**Exercise: finding a wanted Fermi velocity among crystals of space group P-3m1**

We are given 10 crystals of space group P-3m1. We look for one whose Fermi velocity equals 7.765 ×10⁵ m/s to within 0.200 ×10⁵ m/s. Each candidate is calculated separately with LDA in GPAW. The mean atomic mass of each candidate is already known. It is listed below.

```
candidate,mean atomic mass (u)
TiMoC2,42.0
ZnPtSb2,126.0
HfMoN2,75.6
GaAuTe2,130.5
Al2Ni,37.6
CoPd,82.7
ZrMoN2,53.8
AgAuSn2,135.6
TiMoN2,43.0
TaMoC2,75.2
```

For crystals of space group P-3m1, earlier results link the mean atomic mass to the Fermi velocity. A higher mean atomic mass mostly comes with a higher Fermi velocity. The search follows this trend. First we take AgAuSn2. Its Fermi velocity is 10.869 ×10⁵ m/s. This is too high. So we choose a crystal with a lower mean atomic mass: CoPd, with 82.7 u. It gives 3.986 ×10⁵ m/s. This is too low. So we choose a crystal with a higher mean atomic mass: GaAuTe2, with 130.5 u. It gives 7.730 ×10⁵ m/s. This lies within the tolerance. The search therefore stops at this crystal.